Which of 15 crystals that contain platinum has a volume per atom of 17.2 Å³, within 0.3 Å³? To answer this, the volume per atom is computed with PBEsol, using VASP 6.6.1, for one candidate at a time.

For all candidates, the mean atomic mass is available in advance, as shown below.

| candidate | structure | mean atomic mass (u) |
|---|---|---|
| Al6PtIr2 | Pmmm | 82 |
| GaCuAgPt | Pmmm | 109 |
| PdPtSiGe | Pmc2_1 | 101 |
| AgPtRhBi | F-43m | 154 |
| Ta2PtRu | I4/mmm | 165 |
| NiPt6IrSi8 | Cm | 103 |
| NbTlPt | half-Heusler | 164 |
| Mn2Ni4PdPt | Pmmm | 81 |
| Nb2PtW | Amm2 | 141 |
| Co3PtSi4 | Amm2 | 61 |
| CaCdPtSn | Amm2 | 117 |
| Nb6PtRh | P4/mmm | 107 |
| Co2Pt2GePb | P-6m2 | 131 |
| Fe3Co3PtW | P-4m2 | 90 |
| MnFe3Co2Pt2 | Amm2 | 91 |

Earlier results for crystals that contain platinum indicate that the mean atomic mass and the volume per atom mostly rise together. Candidates with a higher mean atomic mass are therefore expected to have a larger volume per atom.

The first calculation is made for PdPtSiGe and yields 15.4 Å³. This is too low, so the next candidate should have a higher mean atomic mass: Co2Pt2GePb, with 131 u. It gives 15.3 Å³. Contrary to the rule of thumb, Co2Pt2GePb gives a value further from the target. This shows that the mean atomic mass does not decide the outcome alone, and the search goes on. Since the result is below the target, a crystal with a higher mean atomic mass is chosen next. This is Nb2PtW, whose mean atomic mass is 141 u, and its result is 16.3 Å³. A straight line fitted to the previous two results reaches the target at a mean atomic mass of about 150 u. Of those not yet calculated, AgPtRhBi (154 u) comes nearest and yields 17.3 Å³. Since this result is within the tolerance of the target value, the search among the candidates is complete.